The aim is to find the biaxial strain in the (0001) plane at which the volume per atom of GaIn3Sb2P2 (R3m) reaches 30.44 Å³, to within 0.06 Å³. This is answered with SevenNet-0 calculations in SevenNet 0.13.0. Calculations can be run only at the following settings: 0, +1.2, +2.4 and +3.6 %.

A first calculation at 0 % returns 29.62 Å³.

The value so far is too low. Since stretching a crystal usually gives it more volume, the next setting lies on the side this indicates, and +2.4 % gives 30.46 Å³. That lies within tolerance of the target of 30.44 Å³, and the search stops after two runs.